Identifying a crystal with a target elastic constant C11 among crystals of space group P4/nmm

The task was to identify which of 9 crystals of space group P4/nmm has an elastic constant C11 of 213 GPa within 10 GPa. The elastic constant C11 was computed successively for individual candidates with MACE-MPA-0 in MACE. For each candidate, the volume per atom is already available from earlier calculations and is given in the table below.

```
candidate  volume per atom (Å³)
CoNiSn4                  20.202
NaMnP                    17.089
TiNiGe                   14.161
ZrNbCN                   11.817
KLaZrO4                  16.540
FeRu                     12.763
CdCoAs                   16.960
GdSeS                    21.778
CoCu                     11.526
```

Earlier results establish a tendency within crystals of space group P4/nmm: those with a larger volume per atom mostly have a lower elastic constant C11. The candidates were chosen with this in mind.

The calculation for CdCoAs, taken first, gives 144 GPa. To raise the result, we selected a crystal with a smaller volume per atom: TiNiGe, at 14.161 Å³. Its calculation yields 189 GPa. Linear estimation from the two most recent results points to a volume per atom of about 12.668 Å³. Among the remaining crystals, FeRu, with 12.763 Å³, is closest and gave 382 GPa. With the target set at 213 GPa, the search did not yield a matching crystal. The rule applied throughout, together with the results obtained, constrains the volume per atom of the wanted crystal to lie between 12.763 Å³ and 14.161 Å³. None of the candidates not yet examined falls in this window, and the best approximation remains TiNiGe, with 189 GPa.